Our question concerns AlIn3N4 (Cm): for which biaxial strain in the (001) plane is its density equal to 6.227 g/cm³, within a tolerance of 0.010 g/cm³? We answer it by calculation, using UPET 0.3.1 with PET-OMAD-S. The calculations can be carried out only at the following settings: -1.5, -0.75, 0, +0.75 and +1.5 %.

The first run, at 0 %, gives 6.278 g/cm³. Our result is too high, and we use what is known to decide the next step. As stretching a crystal usually lowers its density, the appropriate setting is +1.5 %. With it we obtain 6.182 g/cm³.

Assuming a straight line through the two most recent points, we expect the target at about +0.80 %. The run at +0.75 %, the nearest available setting, gives 6.228 g/cm³. Since this value is close enough to the target of 6.227 g/cm³, the search is complete. It took three runs.